Which of 12 crystals of space group Amm2 that contain antimony has a mean nearest-neighbour distance of 3.2177 Å, within 0.0200 Å? To find out, the mean nearest-neighbour distance was calculated for one candidate after another with MACE-MPA-0 in MACE 0.3.16.

The mean atomic mass was already available for all the candidates and is listed below.

```
candidate,mean atomic mass (u)
GaIn3Sb4,112.65
Ca2SnSb,80.16
Au4SiGeSb4,137.56
Cu8SbAs3,71.24
In2Au2SnSb,144.01
In4Sb3As,112.44
GaIn3SbP3,78.61
Al3InSb2As2,73.64
Al2In4B2Sb7As,91.38
Sc5HfFeSb2,78.07
YbBiSb,167.93
In4Au4SnSb3,144.26
```

Among crystals of space group Amm2 that contain antimony, previous results show that the mean nearest-neighbour distance is mostly larger where the mean atomic mass is higher, so the choice was guided by the mean atomic mass.

The first candidate is Al2In4B2Sb7As, and its mean nearest-neighbour distance comes out as 2.5012 Å. The result falls short of the target, so In4Au4SnSb3 was chosen for its higher mean atomic mass (144.26 u). It gives 2.9111 Å. As this is too low, a crystal with a higher mean atomic mass was needed, and YbBiSb, at 167.93 u, gives 3.2240 Å. The result is within the tolerance of the target, which means this is the crystal being looked for. The search took three runs.